Which of 8 films with (100) faces has an ionisation energy of 4.728 eV, within 0.100 eV? The ionisation energy is calculated with optB88-vdW in CP2K, one candidate at a time.

For each candidate, the mean nearest-neighbour distance is known from earlier calculations:

\begin{tabular}{lrrr}
\hline
candidate & crystal structure & film & mean nearest-neighbour distance (Å) \\
\hline
RbAuI3(100) & C2/m & 11.7 Å & 2.9039 \\
HfNF(100) & Pmn2\_1 & 5.0 Å & 1.9858 \\
SrS3(100) & Aea2 & 10.1 Å & 2.3338 \\
NaBF4(100) & Cmcm & 3.4 Å & 1.5641 \\
ZrO2(100) & P4\_2/nmc & 7.2 Å & 2.0328 \\
TiO2(100) & I4\_1/amd & 7.6 Å & 1.8657 \\
HfSnO4(100) & Cmmm & 16.9 Å & 2.0488 \\
Sc2GeTe2Se2(100) & Imm2 & 8.5 Å & 2.6872 \\
\hline
\end{tabular}

The search draws on a trend seen earlier for films with (100) faces: a larger mean nearest-neighbour distance mostly comes with a lower ionisation energy. We start with ZrO2(100): 6.340 eV. Since the value is above the target, the next candidate has a larger mean nearest-neighbour distance: SrS3(100) at 2.3338 Å, giving 4.729 eV. This crystal meets the target of 4.728 eV, and the search stops here.